Search for the biaxial strain in the (0001) plane that gives Si5Ge3 (P3m1) a target band gap

Target: a band gap of 0.709 eV for Si5Ge3 (P3m1), within 0.020 eV, reached by adjusting the biaxial strain in the (0001) plane. Each run is an HSE06 calculation in VASP 6.6.1. The geometries used here come from an earlier relaxation with PBE. Calculations are possible at -3, -2, -1 and 0 % and at no other setting.

The first run is made at -3 %. Result: 0.651 eV. The result from the first run, made at one end of the settings, is too low. The search is thus confined to one side, and -1 % follows. The value obtained is 0.818 eV. A straight line through the last two runs reaches the target at about -2.3 %. The nearest available setting, -2 %, gives 0.743 eV. The results of -3 % and -2 %, two neighbouring settings, lie on either side of 0.709 eV. Neither is within the tolerance, so no setting is found. The nearer result is that of -2 %, 0.743 eV. Interpolating linearly gives an estimate of about -2.4 %.

A summary of every run is given below, in the order of execution.

| strain (%) | band gap (eV) |
|---|---|
| -3 | 0.651 |
| -1 | 0.818 |
| -2 | 0.743 |